## MgZnSeS (P3m1): finding the thickness of a film with (11-20) faces that gives a target ionisation energy

The aim is to find the thickness of a film with (11-20) faces at which the ionisation energy of MgZnSeS (P3m1) reaches 6.234 eV, within 0.020 eV. Calculations with LDA in GPAW 26.7.0 are used to answer this. Before these calculations, all structures were relaxed with PBE. Only the settings 4, 8.1, 12.1 and 16.1 Å were available for the runs.

The first run, at 8.1 Å, gives 6.368 eV. The result exceeds the target, and one run is not enough to tell which way to go. At 16.1 Å, the second run yields 6.171 eV. With the target enclosed by the runs at 8.1 Å and 16.1 Å, the next calculation is placed at 12.1 Å, where the result is 6.236 eV. Since this falls within the tolerance, the search is finished.